Finding a crystal with a set density of states near the Fermi level among films with (11-20) faces

Target: a density of states near the Fermi level of 1.1 states/eV per atom, within 0.1 states/eV per atom. Candidates: 9 films with (11-20) faces. Each is calculated in turn with PBEsol in GPAW. Input data: the mean nearest-neighbour distance of each candidate, from earlier calculations.

```
candidate         crystal structure                    film  mean nearest-neighbour distance (Å)
Si3C(11-20)                     R3m                  10.0 Å                                2.004
TiNiSi4(11-20)                 R-3m                   5.5 Å                                2.328
Sc2Al3B10(11-20)                  –  8 Å, Sc at the surface                                1.899
ZrHf(11-20)                 WC type                  11.1 Å                                3.021
CdSnAsP(11-20)                  R3m                   6.4 Å                                2.545
InAuSb2(11-20)                 P3m1                   4.3 Å                                2.662
NbGaC2(11-20)                 P-3m1                   8.8 Å                                2.013
Ge7C(11-20)                    P3m1                   5.7 Å                                2.270
VSiC2(11-20)                    R3m                   9.3 Å                                1.864
```

Among films with (11-20) faces, a larger mean nearest-neighbour distance mostly goes with a higher density of states near the Fermi level. Earlier results show this. The search uses it as a guide.

The first calculation is for VSiC2(11-20). The result is 0.5 states/eV per atom. Too low. The next pick is InAuSb2(11-20), whose mean nearest-neighbour distance is larger, at 2.662 Å. It gives 0.8 states/eV per atom. Since the value is too low, ZrHf(11-20) follows. Its mean nearest-neighbour distance of 3.021 Å is larger. The calculation gives 1.0 states/eV per atom. The condition is fulfilled by this crystal. No further candidates are examined.